Here is the question. At which pressure does the volume per atom of AlCuO2 (P6_3/mmc) reach 9.43 Å³, within 0.03 Å³? We answer it with rigid-ion Morse calculations in LAMMPS. Nothing between the listed points is computed. The available settings are 0, 4, 8 and 12 GPa.

First try: 0 GPa. That gives 9.84 Å³.

Right now we are too high. From physics, pressure lowers the volume per atom. So the next run should use 4 GPa. That run gives 9.63 Å³.

From a straight line through the last two runs, the target sits at roughly 7.8 GPa. Running at 8 GPa, the closest option, gives 9.43 Å³.

This is close enough to 9.43 Å³. We are done, after three runs.